Selection of a crystal with a target minimum direct gap from crystals of space group P3m1

Calculations with rev-vdW-DF2 in Quantum ESPRESSO 7.5 were performed for one candidate at a time, in order to identify among 10 crystals of space group P3m1 one whose minimum direct gap is 0.38 eV, within 0.03 eV.

For each candidate, the formation energy is known from previous calculations and is shown in the table below.

<table>
<tr><th>candidate</th><th>formation energy (eV/atom)</th></tr>
<tr><td>InGe2BiTe5</td><td>-0.17</td></tr>
<tr><td>Sc2Ge2Se2S3</td><td>-1.17</td></tr>
<tr><td>Ca3SnCl8</td><td>-2.23</td></tr>
<tr><td>W3MoSe6S2</td><td>-0.67</td></tr>
<tr><td>Al4TeSe2S</td><td>-0.68</td></tr>
<tr><td>Ge2SnTeSe2</td><td>-0.27</td></tr>
<tr><td>HgPbSeS</td><td>-0.27</td></tr>
<tr><td>Ge2BiAsTe5</td><td>-0.10</td></tr>
<tr><td>Zr4Se5S3</td><td>-1.50</td></tr>
<tr><td>WMoTe2S2</td><td>-0.48</td></tr>
</table>

Among crystals of space group P3m1, a higher formation energy has been found in earlier results to go mostly with a smaller minimum direct gap, and the choice of candidates was guided accordingly.

The calculation for WMoTe2S2, taken first, gave 1.26 eV.

Too high a result led to the choice of a crystal with a higher formation energy, namely Ge2BiAsTe5 (-0.10 eV/atom), which yielded 0.37 eV.

With this, the sought crystal was found after two runs in total.